We search 12 films that contain vanadium for an electron affinity of 4.42 eV within 0.04 eV. The electron affinity of each candidate is calculated separately with r2SCAN in VASP.

Previous calculations give the mean nearest-neighbour distance of all candidates. They are shown in the following table.

| candidate | crystal structure | film | mean nearest-neighbour distance (Å) |
|---|---|---|---|
| V2O5(010) | Pmmn | 5.8 Å | 1.7007 |
| V2Zn2O7(110) | C2/m | 15.1 Å | 1.7679 |
| LuVO4(001) | I4_1/a | 8.2 Å | 1.8100 |
| VGe2Sb(11-20) | R3m | 3.6 Å | 2.4068 |
| LaVO4(110) | I4_1/amd | 10.5 Å | 1.8330 |
| VCoSi(110) | half-Heusler | 11.4 Å | 2.2769 |
| VO2(001) | P4_2/mnm | 4.2 Å | 1.7943 |
| NbVO5(010) | Cm | 9.3 Å | 1.7424 |
| NbVBi2O8(100) | I-4m2 | 7.4 Å | 1.8556 |
| V2CdO6(010) | C2/m | 3.6 Å | 1.7437 |
| BiVO4(110) | I4_1/amd | 5.2 Å | 1.7972 |
| YVO4(001) | I4_1/a | 8.3 Å | 1.8164 |

Among films that contain vanadium, a larger mean nearest-neighbour distance mostly goes with a smaller electron affinity. This is known from earlier results. We use it to choose the next candidate. The first calculation, for V2Zn2O7(110), gives 5.20 eV. The value lies above the target. The next choice is VCoSi(110), with a larger mean nearest-neighbour distance of 2.2769 Å. It gives 4.42 eV. The crystal therefore meets the target. No further candidates were examined.